## A target mean nearest-neighbour distance among crystals that contain indium

There are 14 crystals that contain indium to choose from, and the target is a mean nearest-neighbour distance of 2.64 Å, within 0.04 Å. Each candidate gets its own PET-OMat-S calculation in UPET.

Already on hand for all candidates is the mean atomic mass, given below.

```
candidate              mean atomic mass (u)
GaIn2As2N (Cm)                           77
LiIn2AgS4 (I-4)                          59
Y2Ga3InN6 (P31m)                         49
AlIn2N3 (P-3m1)                          50
InFe3O6 (R3)                             38
AlIn2As2P (Imm2)                         73
GaIn3P4 (P3m1)                           67
In6As3P2N (P3m1)                         82
InB2Sb2As (Imm2)                         76
Al7InN8 (P4/mmm)                         26
YInN2 (Pm)                               58
In2Ag9Au (Cmmm)                         116
InAuSn (half-Heusler)                   144
Al2InN3 (I4/mmm)                         35
```

Earlier results for crystals that contain indium show that those with a higher mean atomic mass mostly have a larger mean nearest-neighbour distance as well, which helps guide the choice.

First up is Y2Ga3InN6, with a result of 2.03 Å. To bring the value up, a crystal with a higher mean atomic mass is chosen: In2Ag9Au, at 116 u. It gives 2.95 Å. By a linear estimate from the last two results, the target lies near a mean atomic mass of 93 u. The closest remaining candidate is In6As3P2N, at 82 u, which yields 2.52 Å. In the end, no crystal turned up. Between 82 u and 116 u is where the mean atomic mass of the sought crystal ought to fall, according to both the rule behind the search and the values obtained so far, but every candidate not yet tried lies outside that band. The best near miss was In6As3P2N, at 2.52 Å.